### Finding the biaxial strain in the (0001) plane that gives Ge (P6_3/mmc) a chosen density

At what biaxial strain in the (0001) plane does the density of Ge (P6_3/mmc) come to 5.14 g/cm³, give or take 0.02 g/cm³? This search answers the question with PET-MAD-S 1.6 calculations run in UPET 0.3.1. Runs are available at -2.4, -1.2, 0, +1.2 and +2.4 % and at no other settings.

At +2.4 %, the starting point, the calculation yields 5.03 g/cm³.

The value obtained so far is too low. Since stretching a crystal usually lowers its density, the next run uses 0 %, which gives 5.24 g/cm³.

Drawing a straight line through the last two points puts the target near +1.1 %. We run the closest available setting, +1.2 %, and obtain 5.13 g/cm³.

The result is close enough to the target of 5.14 g/cm³, and no further runs are needed.

Below is a summary of all runs described in this section, in the order in which they were carried out.

| strain (%) | density (g/cm³) |
|---|---|
| 2.4 | 5.03 |
| 0 | 5.24 |
| 1.2 | 5.13 |